Here's the question: at which strain along [010] under uniaxial stress does the density of Mo2TeSe2S (Pm) reach 6.72 g/cm³, to within 0.01 g/cm³? We answer it with rev-vdW-DF2 calculations in Quantum ESPRESSO 7.5. Here the choice is fixed in advance: a run is possible at -3, -2, -1 and 0 % and at no other setting.

First we try 0 %, which gives 6.68 g/cm³. Here is the reasoning. The value is too low, and stretching a crystal usually lowers its density. Following that, we pick -1 % and get 6.72 g/cm³. So we are within the tolerance of the target and can stop here.